Finding a crystal with a chosen shear modulus among crystals of the CsCl type

Calculations with optB88-vdW in VASP 6.6.1 are used to find which of 10 crystals of the CsCl type reaches a shear modulus of 79.9 GPa, within 2.0 GPa. We go through the candidates one by one.

Earlier calculations give the volume per atom of each candidate. The table below lists these values.

| candidate | volume per atom (Å³) |
|---|---|
| AlRh | 13.510 |
| MnRh | 13.828 |
| AlCo | 11.500 |
| ScAl | 19.146 |
| MgAg | 18.167 |
| FeRh | 13.500 |
| AlNi | 12.038 |
| TaMo | 16.825 |
| ScCd | 21.779 |
| NbMo | 16.788 |

Among crystals of the CsCl type, a larger volume per atom has mostly gone with a lower shear modulus in earlier results. This helps us decide which candidate to try.

1. The search opens with ScCd, whose shear modulus turns out to be 33.4 GPa.
2. The value is below the target. We therefore choose NbMo, which has a smaller volume per atom of 16.788 Å³, and obtain 80.7 GPa.

That value is near enough to the target, and we stop here with this crystal.